The aim is to find the pressure that brings the energy of the first bright exciton of SF6 (Im-3m) to 10.319 eV with a tolerance of 0.050 eV. Calculations are carried out at the G0W0+BSE level in VASP 6.6.1. Prior to these calculations, all structures were relaxed using HSE06+D3. No settings other than 0, 2, 4, 6 and 8 GPa were included in the calculations.

An initial run at 6 GPa yields 11.061 eV.

As the result lies above the target and the direction of change is not yet known, a second calculation is carried out at 2 GPa. It gives 10.633 eV.

A linear estimate based on the last two runs places the target near -0.9 GPa. The closest setting available is 0 GPa, which yields 10.320 eV.

The target is reproduced within the tolerance, and the search terminates at this point.